Which of the films that contain oxygen reaches the wanted electron affinity

Which of 12 films that contain oxygen has an electron affinity of 1.7 eV, within 0.2 eV? The electron affinity is calculated with HSE03 in VASP, one candidate at a time. The structures were relaxed with a different method, PBEsol, before these calculations.

The band gap of each candidate is known from earlier calculations:

\begin{tabular}{lrrr}
\hline
candidate & crystal structure & film & band gap (eV) \\
\hline
ZrHfO4(110) & I4\_1/a & 7.1 Å & 4.935 \\
MgZn3O4(11-20) & P3m1 & 8.1 Å & 3.071 \\
HfWO4(100) & P2\_1 & 9.8 Å & 0.684 \\
SnO2(001) & Pa-3 & 10.2 Å & 1.723 \\
GeO2(100) & rutile & 11.1 Å & 3.659 \\
Na2SO4(010) & Fddd & 4.9 Å & 5.833 \\
GeSnO4(010) & P2\_1/c & 7.0 Å & 3.053 \\
Ag6TeO6(11-20) & R-3 & 5.1 Å & 0.792 \\
SiGeN2O(100) & P2\_1 & 19.2 Å & 4.190 \\
CoSbO4(110) & Imma & 6.3 Å & 2.717 \\
MgO(001) & rock salt & 12.6 Å & 4.744 \\
TiSiO4(100) & Cmmm & 15.6 Å & 2.196 \\
\hline
\end{tabular}

For films that contain oxygen, earlier results show that the electron affinity is mostly smaller where the band gap is larger. This helps in choosing which candidate to try.

1. The first candidate is GeSnO4(010). Its electron affinity comes out as 6.0 eV.
2. The value lies above the target, so the next candidate needs a larger band gap. Na2SO4(010), with 5.833 eV, gives 1.7 eV.

This crystal meets the target, which ends the search after two runs.